## Which share of Y replaced by Sc gives Y4ZrHfO10 (Amm2) the wanted longitudinal speed of sound

This entry tracks a search over share of Y replaced by Sc for Y4ZrHfO10 (Amm2). The target is a longitudinal speed of sound of 6.69 km/s within 0.03 km/s, and each run uses SevenNet-0 in SevenNet. Runs can be done at 25, 50, 75 and 100 % only.

The search starts at 75 %, which gives 6.87 km/s. That is too high, and one run does not show which way to move, so a second run goes at 100 %. It gives 7.07 km/s.

The target should fall at about 53 %, going by a straight line through the last two runs. 50 % is the nearest available choice and gives 6.68 km/s. That is within tolerance, so the search stops here.